Target: a volume per atom of 10.05 Å³ for CaB6 (Pm-3m), within 0.01 Å³. Setting: strain along [001] under uniaxial stress. Method: r2SCAN in GPAW. For this, the options are -2.25, -1.5, -0.75 and 0 %, with nothing outside that list.

Run one is at 0 % and comes out at 10.12 Å³.

The value so far is too high. Since stretching a crystal usually gives it more volume, the next run uses -0.75 %, which gives 10.05 Å³.

So the answer is -0.75 %, with a result of 10.05 Å³. It took two runs to get there.